# Which of the crystals of space group I-4 has the wanted minimum direct gap

A minimum direct gap of 1.1 eV, within 0.2 eV, is wanted from one of 13 crystals of space group I-4. Calculations with LDA in Quantum ESPRESSO test the candidates one after another. The geometries come from an earlier relaxation with PBE. We already have the mean atomic mass for all candidates. The table lists it.

```
candidate   mean atomic mass (u)
Si5GeN8                    23.22
AlGaCu2Se4                 67.46
SiO2                       20.03
HfSnS4                     70.91
ZrHfSiGeO8                 41.54
HfSnTe4                   134.60
Mg4NbInO8                  30.92
Hf5GeN8                    76.94
GaPO4                      27.45
Hf2SiGeO8                  48.81
ZrHfGeSnO8                 49.09
TiCu2PbSe4                 87.26
Mg4NbAlO8                  24.65
```

Earlier results on crystals of space group I-4 show mean atomic mass and minimum direct gap moving in opposite directions in most cases. So a higher mean atomic mass points to a smaller minimum direct gap.

The first candidate is SiO2. Its minimum direct gap comes out as 5.5 eV.

Since the value is too high, the next candidate has a higher mean atomic mass. That is TiCu2PbSe4, with 87.26 u. Its result is 0.7 eV.

The last two results, joined by a straight line, point to a mean atomic mass of about 81.66 u. Nearest among the remaining crystals is Hf5GeN8, with 76.94 u. Its result is 1.9 eV.

After three runs, no crystal reached the target of 1.1 eV. The results and the search rule point to a mean atomic mass between 76.94 u and 87.26 u. None of the untried candidates falls there. The closest was TiCu2PbSe4, with 0.7 eV.